Question: at which pressure does the mean nearest-neighbour distance of NbAl3 (I4/mmm) reach 2.6717 Å, within 0.0040 Å? I answer it with PBEsol calculations in VASP 6.6.1. I can only run the calculations at 0, 5, 10 and 15 GPa.

The first setting I try is 0 GPa. Result: 2.7034 Å. Pressure usually brings the atoms closer together. With the current value too high, that points me to 10 GPa, and the run there gives 2.6467 Å. Drawing a straight line through the last two results, I expect the target near 5.6 GPa. I run the closest setting, 5 GPa, and get 2.6731 Å. That is inside the tolerance, and I need no further runs.